This search concerned the share of S replaced by Se needed for Bi2S3 (R-3m) to reach a density of 7.34 g/cm³, within 0.05 g/cm³. The density was calculated with PET-OMat-S+D3(BJ), using UPET 0.3.1. The calculations were restricted to the settings 0, 33.3, 66.7, 83.3 and 100 %, and no other values were accessible.

At 33.3 %, the first run gave 7.03 g/cm³. The value was too low. Since one run alone did not show which way to go, a second run followed at 83.3 %, giving 7.51 g/cm³. A linear estimate from the last two runs put the target at about 66 %, so the next run was made at the nearest available setting, 66.7 %. It gave 7.35 g/cm³. This met the target within the tolerance, which concluded the search.